The question addressed was which of 12 crystals that contain aluminium attains a volume per atom of 10.15 Å³, within 0.30 Å³. The volume per atom was calculated successively for single candidates, using PBEsol with ABINIT 10.8.3. For all candidates, the mean atomic mass was known beforehand. The values are given below.

```
candidate   structure  mean atomic mass (u)
ScAl3      Cu3Au type                  31.5
ScAlGa2O6          R3                  30.7
Al5InN6          P3m1                  27.8
TiAl           P4/mmm                  37.4
ScAlP2           P3m1                  33.5
Al6MoO12          R-3                  23.7
Al5CuWMo       P4/mmm                  59.8
Al3As2N         I-4m2                  40.8
LiAlO2         Pna2_1                  16.5
Al7GaN8          Pmm2                  23.2
TiAl           P4/nmm                  37.4
GaAlN2          P-4m2                  31.2
```

In earlier results for crystals that contain aluminium, candidates with a higher mean atomic mass mostly showed a larger volume per atom as well. The search is directed accordingly.

The search was started with ScAl3. Its volume per atom was found to be 16.86 Å³. A result above the target was obtained, so LiAlO2 was selected, having a lower mean atomic mass of 16.5 u. The calculation gave 10.08 Å³. This crystal meets the tolerance and is recorded as the result of the search, which required two runs.